Among 16 crystals that contain carbon, one with a density of 10.801 g/cm³, within 0.400 g/cm³, was sought. Candidates were calculated one after another with r2SCAN in the unnamed plane-wave code.

Known values of the mean atomic mass for the candidates were as follows.

```
candidate   structure  mean atomic mass (u)
ZrHf2C2N        P-3m1                 81.04
Ta2W3C5         P-6m2                 97.35
Ti3TaC4         Pm-3m                 46.57
MgTi4InC2       P-6m2                 44.33
Si4Ge5Sn2C       P3m1                 60.41
Hf3W3C2N4        P321                 97.25
Ga2CO             R3m                 41.86
Zr2Mo2SiC3     P6_3mc                 54.81
Li3RuC4          Immm                 21.24
Si5SnC6          P3m1                 27.60
WC            WC type                 97.93
MoSi7C8           R3m                 24.29
Si3SnC4            Cm                 31.38
Ta2AlCN2           Pm                 71.48
Ge11C3             Cm                 59.64
ErTaC2           R-3m                 93.06
```

Earlier results for crystals that contain carbon showed that those with a higher mean atomic mass mostly had a higher density. This trend guided the choice of candidates.

The first calculation, for Si3SnC4, returned 4.422 g/cm³.

Below target, so the search moved to a higher mean atomic mass: Ta2AlCN2 (71.48 u) gave 10.613 g/cm³.

The match was found here, after two runs.